The question is this. At which pressure does the lattice parameter a of HfAl (Cmcm) reach 3.101 Å, within 0.008 Å? Calculations with PBE in SIESTA 5.4.2 will answer it. The choice of setting is limited. A run can be made at 0, 5, 10, 15 and 20 GPa only.

The search starts at 0 GPa, which gives 3.259 Å. The current value is too high. We recall that pressure usually shortens the lattice parameters. This points to 10 GPa as the next setting, and the calculation gives 3.171 Å. A linear estimate from the last two results points to about 18.0 GPa. We take the closest setting, 20 GPa, and obtain 3.101 Å. The target of 3.101 Å is thus met. The search required three runs.